### Which of the crystals of the WC type has the wanted minimum optical phonon frequency

Which of these 9 crystals of the WC type has a minimum optical phonon frequency of 95.3 cm⁻¹, within 20.0 cm⁻¹? The minimum optical phonon frequency is calculated with MACE-MPA-0 in MACE, one candidate at a time. The mean nearest-neighbour distance of each candidate comes from earlier calculations and is collected in the following table.

| candidate | mean nearest-neighbour distance (Å) |
|---|---|
| ZrHf | 3.1601 |
| MoN | 2.1719 |
| HfAl | 2.9523 |
| AgMo | 2.7775 |
| TiAl | 2.8396 |
| WN | 2.1677 |
| MnNi | 2.4915 |
| CoPd | 2.6382 |
| CrN | 2.0120 |

The choice here is guided by earlier results for crystals of the WC type, where a larger mean nearest-neighbour distance has mostly come with a lower minimum optical phonon frequency.

Starting with ZrHf, the calculation gives 66.3 cm⁻¹. To bring the value up, a crystal with a smaller mean nearest-neighbour distance is needed. TiAl, with a mean nearest-neighbour distance of 2.8396 Å, gives 155.9 cm⁻¹. A linear estimate based on the last two results gives a mean nearest-neighbour distance of about 3.0564 Å. Since HfAl is nearest among those left, at 2.9523 Å, it is calculated next and gives 134.2 cm⁻¹. After three runs, the search ends without a match. The results so far and the rule that guided the search point to a mean nearest-neighbour distance between 2.9523 Å and 3.1601 Å, but none of the untried candidates falls in that range. The closest result was that of ZrHf, at 66.3 cm⁻¹.